Selecting a crystal by volume per atom among crystals that contain vanadium

r2SCAN+rVV10 calculations in VASP are run one candidate at a time to find which of 14 crystals that contain vanadium has a volume per atom of 10.8 Å³, within 0.6 Å³.

The mean atomic mass of each candidate is already known and is listed below.

```
candidate	structure	mean atomic mass (u)
V2TeI2O	P4mm	83.2
TaVC2	P-6	64.0
VMo3Te4Se4	Cm	97.1
VAlO3	cubic perovskite	25.2
V4GeSn3	Cm	79.1
VN	rock salt	32.5
VO	rock salt	33.5
VPt3	Cu3Au type	159.0
VPt2S6	C2/m	70.4
ZrV2	cubic Laves	64.4
Nb2V2MoC5	R-3m	44.4
VMo3	Fm-3m	84.7
VFeBi	half-Heusler	105.3
TiV2S6	P-31m	38.0
```

Among crystals that contain vanadium, a higher mean atomic mass has mostly gone with a larger volume per atom in earlier results. The search uses this as a guide.

Starting with VMo3Te4Se4, the volume per atom comes out as 23.1 Å³. VAlO3 follows, as its mean atomic mass of 25.2 u is lower and the last result was too high. The result is 9.2 Å³. A straight line through the last two results puts the target at a mean atomic mass of about 33.5 u. Of those left, VO comes nearest (33.5 u), and it gives 9.0 Å³. Against the rule of thumb, VO lies further from the target, which shows that mean atomic mass alone does not decide. The search continues. Nb2V2MoC5 follows, as its mean atomic mass of 44.4 u is higher and the last result was too low. The result is 10.1 Å³. The last two results, joined by a straight line, suggest a mean atomic mass near 51.3 u. Next is TaVC2 (64.0 u), the closest remaining, with 10.9 Å³. This matches the target of 10.8 Å³ within the tolerance, and after five runs the crystal sought has been found.